I used PBE in VASP to find which of 9 point defects in crystals that contain niobium reaches a substitution energy of 3.7 eV. The tolerance was 0.2 eV, and each run covered one candidate. From earlier calculations we have the change in volume per atom for each candidate:

```
candidate,crystal structure,defect,change in volume (%)
Nb3Ga,Pm-3n,"Si-doped, cell of 32 atoms",-0.43
HfNbC2,P-6m2,"N-doped, cell of 36 atoms",-0.28
Li2TaNbO6,R-3,"Zr-doped, cell of 40 atoms",1.41
ScNbSi2O8,I-4m2,"Ga-doped, cell of 36 atoms",2.15
Nb,bcc,"Mo-doped, cell of 32 atoms",-0.46
NbCu3Se4,P-43m,"As-doped, cell of 32 atoms",-0.01
LiNbO3,R-3,"Cd-doped, cell of 40 atoms",2.71
TiNb3Al2C2,P3m1,"N-doped, cell of 32 atoms",-0.45
Ta2NbC3,Immm,"Ti-doped, cell of 30 atoms",-0.59
```

Among point defects in crystals that contain niobium, a larger change in volume per atom mostly goes with a higher substitution energy. That is what earlier results show. It guided my choice here.

1. The search began with As-doped NbCu3Se4. That gives 1.6 eV.
2. Too low, so I picked Zr-doped Li2TaNbO6, whose change in volume per atom is larger at 1.41 %. Its result is 1.4 eV.
3. Zr-doped Li2TaNbO6 took the result further from the target. That shows the change in volume per atom is only a rough guide. To raise the value, a candidate with a larger change in volume per atom is taken: Cd-doped LiNbO3, at 2.71 %. The result is 3.7 eV.

That matches the target of 3.7 eV. The search ends with this crystal, after three runs.